# Finding a crystal with a chosen electron affinity among films with (110) faces

This section searches 12 films with (110) faces for one with an electron affinity of 3.79 eV. A deviation of 0.10 eV is allowed. Each candidate is calculated separately with PBEsol in CP2K 2026.2. The crystal structures had been relaxed with r2SCAN before these calculations. Earlier calculations give the band gap for every candidate. We collect them in the following table.

```
candidate       crystal structure    film  band gap (eV)
TlPbI3(110)                  Cmcm   8.7 Å           2.42
HfO2(110)                I4_1/amd   5.6 Å           3.94
Li2SiO3(110)               Cmc2_1  14.0 Å           4.33
TiSnS4(110)                  Imma   7.5 Å           0.61
CsKF2(110)                 P4/mmm   5.7 Å           4.48
Ca2AuN(110)                  Cmcm   3.4 Å           0.57
AlAs(110)             zinc blende   4.0 Å           1.92
HfSi2C3(110)               Cmc2_1   9.9 Å           0.71
Sr2HfSiO6(110)              Fm-3m  10.9 Å           1.42
CdPb4Te5(110)                I4/m   7.1 Å           0.89
TiNiGe(110)          half-Heusler  11.9 Å           0.16
CuSi2N3(110)               Cmc2_1   4.7 Å           2.71
```

Earlier results for films with (110) faces show a trend. Those with a larger band gap mostly have a smaller electron affinity. We use this to guide the choice.

First, CuSi2N3(110) is calculated. The result is 2.81 eV.

The last result is below the target. So I looked for a smaller band gap. Sr2HfSiO6(110) has a band gap of 1.42 eV and gives 3.87 eV.

This crystal meets the target. No further candidates need to be checked.